The search concerns 10 point defects in crystals that contain nitrogen. The aim is to find one with a substitution energy of 4.45 eV ± 0.20 eV, calculating the candidates one at a time with SevenNet-0 in SevenNet. For each candidate, the change in volume per atom is already available from previous calculations.

| candidate | crystal structure | defect | change in volume (%) |
|---|---|---|---|
| Ge5SnN8 | R-3m | O-doped, cell of 28 atoms | 2.39 |
| NbNO | P2_1/c | F-doped, cell of 24 atoms | 0.41 |
| ZrHfN2 | P-6m2 | V-doped, cell of 36 atoms | −1.21 |
| Ga4PN3 | P3m1 | Ge-doped, cell of 32 atoms | 0.50 |
| ZrTi2CN2 | I4/mmm | V-doped, cell of 30 atoms | −0.37 |
| Sc3InN4 | Cmmm | C-doped, cell of 32 atoms | 0.73 |
| Si5GeN8 | R-3m | In-doped, cell of 56 atoms | 2.92 |
| TaN | WC type | Zr-doped, cell of 36 atoms | 0.66 |
| Hf4CN3 | R-3m | P-doped, cell of 32 atoms | 2.95 |
| Al4PN3 | Pm | Si-doped, cell of 32 atoms | 3.35 |

For point defects in crystals that contain nitrogen, earlier results indicate that the substitution energy is mostly higher where the change in volume per atom is larger. This serves as a guide. The calculation for F-doped NbNO, the first candidate, yields −0.48 eV. The result falls short of the target. The next candidate should have a larger change in volume per atom, and Si-doped Al4PN3, at 3.35 %, is chosen. It yields 4.58 eV. This crystal fulfils the condition. The search ends after two runs.